This search looks for the share of Ga replaced by In giving Ga2O3 (R-3c) a density of 7.00 g/cm³, with a tolerance of 0.04 g/cm³. Each run is a PBEsol calculation in VASP. Runs can only be done at 0, 25, 50, 75 and 100 %. Nothing in between is available.

First run at 75 %: 7.09 g/cm³. That is too high, and one run does not show which way to go, so a second run is made at 100 %. It gives 7.21 g/cm³. On a straight line through the last two results, the target would lie at about 56 %. The nearest setting to hand is 50 %. It gives 6.98 g/cm³. That is near enough to 7.00 g/cm³. Search finished after three runs.